To answer at which pressure the lattice parameter b of NbNiSi4 (F222) reaches 7.982 Å within 0.008 Å, runs with PBE in VASP 6.6.1 are carried out. Within this work, runs are possible at 0, 2, 4, 6 and 8 GPa and at no other settings.

First, 8 GPa is tried, giving 7.914 Å. It is known that pressure usually shortens the lattice parameters. With the present value too low, the next run therefore uses 4 GPa, which yields 7.987 Å. Since this result is close enough to the target of 7.982 Å, the search ends.